## Finding the shear strain between [110] and [001] that gives CaO (rock salt) the wanted minimum direct gap

Question: which shear strain between [110] and [001] brings the minimum direct gap of CaO (rock salt) to 4.54 eV, within 0.01 eV? We use r2SCAN calculations in the unnamed code to find out. Pick the setting from this list: 0, +1.8, +3.6 and +5.4 %. Other values cannot be run.

At 0 %, the first run gives 4.57 eV. The first run used the setting at one end of the range, and its value is too high. Only settings on one side are left. The next run uses +1.8 %. It gives 4.54 eV. This is within the tolerance, so the search ends.